This search goes through 12 crystals that contain barium one at a time, calculating the mean nearest-neighbour distance with rev-vdW-DF2 in CP2K, until one reaches 2.681 Å within 0.020 Å. For guidance, the known mean atomic mass of each candidate:

```
candidate    structure  mean atomic mass (u)
Ba2NbInO6        Fm-3m                 57.84
Ba2HfO4         I4/mmm                 73.88
Ba2CuTeO2       P4/mmm                 82.97
BaTiO3            P4mm                 46.64
BaYSe2F         P4/mmm                 80.64
BaZrAl2O6       P2_1/m                 37.85
BaAlSiH           P3m1                 48.35
Ba3Zr3In2C2      P-4m2                 93.93
BaPd2P2         I4/mmm                 82.42
BaRu2As2        I4/mmm                 97.86
BaF2          fluorite                 58.44
BaSe         rock salt                108.15
```

Among crystals that contain barium, a higher mean atomic mass has mostly gone with a larger mean nearest-neighbour distance in earlier results. The search uses this as a guide.

The first candidate is BaSe, and its mean nearest-neighbour distance comes out as 3.315 Å.

As the result is above the target, the next candidate should have a lower mean atomic mass. Ba2HfO4, at 73.88 u, comes out at 2.253 Å.

The last two results, joined by a straight line, point to a mean atomic mass of about 87.69 u. Running Ba2CuTeO2 (82.97 u), the nearest remaining, gives 2.560 Å.

Below target, hence a candidate with a higher mean atomic mass: Ba3Zr3In2C2, with 93.93 u, giving 2.665 Å.

This crystal is the one sought, and the search ends.